Goal: find the biaxial strain in the (0001) plane at which the density of Pb5Te2S3 (R-3m) is 7.694 g/cm³, give or take 0.010 g/cm³. The calculations are done with PBE in CP2K 2026.2. Runs can only be done at the following settings: -1.6, -0.8, 0, +0.8 and +1.6 %.

The first run, at 0 %, gives 7.627 g/cm³. The value so far is too low. Since stretching a crystal usually lowers its density, the next setting to try is -1.6 %, and it gives 7.755 g/cm³. A linear estimate based on the last two runs lands at about -0.84 %. The run at the nearest setting, -0.8 %, gives 7.690 g/cm³. The target of 7.694 g/cm³ is met within the tolerance, and the search ends here.